This section identifies which of 13 crystals of space group Pmm2 that contain selenium has an effective electron mass of 0.161 mₑ, within 0.007 mₑ. We calculated candidates one by one with PBEsol in VASP.

Earlier calculations give the band gap of every candidate. These values are listed below.

```
candidate    band gap (eV)
MgZnTeSe               1.2
ZrHfSeO3               0.9
ZnCd3Se2S2             0.8
Mg3CdTe3Se             1.6
Mg4Te2SeS              1.7
Zn6Te2SeS3             1.1
Mg3ZnSeS3              2.5
Be2Cd4Te5Se            0.9
ZnBeCd2Se4             1.1
MgHgTeSe               0.4
Mg3CdSeS3              2.0
Cd4Te3Se               0.5
MgCdTeSe               1.1
```

Among crystals of space group Pmm2 that contain selenium, a larger band gap mostly goes with a larger effective electron mass, according to earlier results. This trend guided the search.

1. For Be2Cd4Te5Se, the first candidate, the effective electron mass is 0.119 mₑ.
2. The value is too low. The next candidate, Zn6Te2SeS3, has a larger band gap of 1.1 eV and gives 0.118 mₑ.
3. The result for Zn6Te2SeS3 moved away from the target, against the rule of thumb. The band gap is not all that counts. To raise the result, we chose MgZnTeSe, whose band gap is larger (1.2 eV). This gives 0.134 mₑ.
4. The result falls short of the target. Mg3CdTe3Se, with its larger band gap of 1.6 eV, gives 0.156 mₑ.

This crystal meets the target of 0.161 mₑ, and the search ends.